To find the pressure that brings the mean nearest-neighbour distance of In5As2P3 (R3m) to 2.552 Å within 0.003 Å, a series of GFN1-xTB calculations was run in tblite. Calculations are, however, available only at 0, 1.5, 3 and 6 GPa, so the answer must be drawn from these settings alone.

The first run, at 0 GPa, gives 2.588 Å.

3 GPa is the setting taken next. The reasoning is straightforward: the value is at present too high, and pressure usually brings the atoms closer together. At 3 GPa the calculation gives 2.552 Å. With the target met to within the tolerance, nothing further is required.